## Selecting crystals of 5 elements by their band gap

The aim was to find which of 12 crystals of 5 elements has a band gap of 2.157 eV, within 0.100 eV. Candidates were calculated one after another using B3LYP in VASP. The calculations used structures that had previously been relaxed with r2SCAN. The following table lists the mean atomic mass, which is known for every candidate.

```
candidate            mean atomic mass (u)
LuScTaNbO8 (P2)                      51.8
Li2ZnGeTe2Se2 (P1)                   70.6
ZnAu2GeTe2Se2 (P1)                  118.1
ZnCu2GeTe2Se2 (P1)                   84.8
AlGa2In2AsP4 (Cm)                    59.5
Mg3Sc2Al3InO12 (Cm)                  26.2
Y2Sc2AlInN6 (P2/m)                   41.1
AlGa3InAsP4 (Cm)                     55.0
BaLaTiAlO6 (F-43m)                   44.7
K3Ta2NbB2O12 (Amm2)                  39.3
Mg2ZnCd2HgTe6 (C2)                  108.8
LaTiAlPbO6 (F-43m)                   51.7
```

In earlier results for crystals of 5 elements, crystals whose mean atomic mass is higher mostly have a smaller band gap. We rely on this trend when selecting candidates.

For the first candidate, LuScTaNbO8, the band gap came out as 5.604 eV. The value was too high. The next candidate, ZnAu2GeTe2Se2, has a higher mean atomic mass of 118.1 u, and it gave 2.192 eV. The search ended with ZnAu2GeTe2Se2, which gave 2.192 eV and met the target of 2.157 eV.